We searched for the strain along [11-20] under uniaxial stress at which the band gap of Ga8Te2Se5S (P3m1) equals 0.194 eV to within 0.005 eV. All runs used LDA as implemented in SIESTA. All structures were first relaxed with PBE+D3(BJ), a method other than the one used here. The accessible settings are restricted to -1.5, -1, -0.5 and 0 %.

The starting point was 0 %, which gave 0.263 eV. The search began at an extreme setting. That run gave a value above the target. All remaining candidates therefore lie on one side. The next run, at −1 %, gives 0.194 eV. This lies within the tolerance of the target value. No further runs are needed.